Among 8 crystals that contain magnesium, we look for one with a basal-plane product of resistivity and mean free path of 12.80 ×10⁻¹⁶ Ω m², within 0.30 ×10⁻¹⁶ Ω m². We calculate candidates one by one with r2SCAN in the unnamed plane-wave code. Previous calculations supply the Fermi velocity for all candidates, which the table shows.

```
candidate,mean Fermi velocity (×10⁵ m/s)
MgB2 (P6/mmm),8.78
MgZr3 (I4/mmm),2.49
MgCu2 (P6/mmm),10.66
MgPd3 (I4/mmm),3.12
MgZn2Cu (P4/mmm),12.33
MgTaPt2 (P4/mmm),6.68
Mg2InN (R-3m),5.77
MgAu (P4/nmm),9.70
```

Among crystals that contain magnesium, a higher Fermi velocity mostly goes with a smaller basal-plane product of resistivity and mean free path, according to earlier results. This guides our next pick.

The first candidate is MgB2. It gives 8.63 ×10⁻¹⁶ Ω m². We need a higher value, so we choose MgTaPt2, with a lower Fermi velocity of 6.68 ×10⁵ m/s. Its result is 12.45 ×10⁻¹⁶ Ω m². We fit a straight line to the last two results and read off a Fermi velocity of about 6.49 ×10⁵ m/s. Next is Mg2InN, whose Fermi velocity of 5.77 ×10⁵ m/s is closest. It gives 14.22 ×10⁻¹⁶ Ω m². The three runs do not produce a match. We expect the wanted crystal to have a Fermi velocity between 5.77 ×10⁵ m/s and 6.68 ×10⁵ m/s, based on the results so far and the guiding rule, yet no untried candidate falls between these values. The closest result remains 12.45 ×10⁻¹⁶ Ω m², for MgTaPt2.